### The transverse strain of Hg5Se4S (R3m) as we varied the strain along [0001] under uniaxial stress

The question was at which strain along [0001] under uniaxial stress the transverse strain of Hg5Se4S (R3m) would reach 0.595 %, within 0.060 %, and we answered it with PBEsol calculations in VASP. Only the settings -2, -1, +1 and +2 % are admissible for the calculations.

We opened with a run at -1 %. It returned 0.319 %. Since a crystal that is stretched in one direction usually shrinks across it, and our value was too low, we went to -2 % next. It came out at 0.637 %. So we had hit the target within the tolerance and stopped.